# Locating the biaxial strain in the (0001) plane that sets the density of InAg9SnBi (P3m1)

The aim was to find the biaxial strain in the (0001) plane that brings the density of InAg9SnBi (P3m1) to 9.913 g/cm³, within 0.010 g/cm³. The calculations used PBE in the unnamed code. Runs can be performed at -1, 0, +1 and +2 %, and at no other setting.

At +1 %, the first calculation gave 9.750 g/cm³. So far the result is too low. It is known that stretching a crystal usually lowers its density. The search therefore moves to 0 %. There the value is 9.832 g/cm³. The last two runs define a straight line that meets the target at roughly -1.0 %. The nearest setting we could use was -1 %, and it gave 9.918 g/cm³. This lies within the tolerance of the target value. No further runs are needed.